BaNaVF6 (P312): biaxial strain in the (0001) plane required for a target strain normal to the plane

Question: at which biaxial strain in the (0001) plane does the strain normal to the plane of BaNaVF6 (P312) reach 1.249 %, within 0.100 %? Answered by calculations with HSE06 in VASP. Available settings for the runs: -1, -0.5, +0.5 and +1 %. No other values can be run.

Initial setting −0.5 %. Result: 0.605 %.

With the value too low, −1 % is taken next, since a crystal that is stretched in a plane usually gets thinner across it. Obtained: 1.205 %.

The target was 1.249 %, and this result is within tolerance. Done.